# Searching crystals of space group P3m1 for a chosen minimum optical phonon frequency

We have 9 crystals of space group P3m1 and want one with a minimum optical phonon frequency of 21.1 cm⁻¹, within 2.0 cm⁻¹. The minimum optical phonon frequency is calculated for one candidate at a time, with PET-OMat-S using UPET 0.3.1.

For each candidate, the bulk modulus is known from earlier calculations:

```
candidate,bulk modulus (GPa)
MnRhBiAs,72.89
FeCo8Ni,136.45
CoIrRuSi6,165.38
Al4In4Sb5As3,46.16
MgHgS2,52.86
InCuPd2,109.87
Mg2Hg4SeS5,49.28
In3NiAg,68.20
In2NiAgAu,85.35
```

Since earlier results for crystals of space group P3m1 show that a higher bulk modulus mostly goes with a higher minimum optical phonon frequency, we can use the bulk modulus to guide the choice.

1. First we calculate FeCo8Ni and obtain 45.5 cm⁻¹.
2. This is above the target. A lower bulk modulus should help. InCuPd2 has a bulk modulus of 109.87 GPa, and its result is 63.9 cm⁻¹.
3. InCuPd2 does not behave as the rule of thumb predicts, since its result moved away from the target. So other factors besides the bulk modulus play a part, and the search continues. Since the value lies above the target, the search moves to a lower bulk modulus and takes Mg2Hg4SeS5 (49.28 GPa), which yields 19.8 cm⁻¹.

This crystal therefore meets the target, and the search stops after three runs.